**Lattice parameter c of AlBN2 (P-6m2) as a function of pressure**

At what pressure does the lattice parameter c of AlBN2 (P-6m2) come to 6.4229 Å, to within 0.0300 Å? I looked for it with PBE+D3(BJ), run in VASP. I can only run it at 0, 1, 2 and 4 GPa.

I started at 0 GPa. That gives 6.8274 Å.

The current value is too high. The relevant fact here is that pressure usually shortens the lattice parameters. Following it, the next setting is 1 GPa. That run gives 6.5985 Å.

A straight line through the last two runs reaches the target at about 1.8 GPa. The nearest available setting is 2 GPa, which gives 6.4345 Å.

That is close enough to the target of 6.4229 Å, and I stopped there.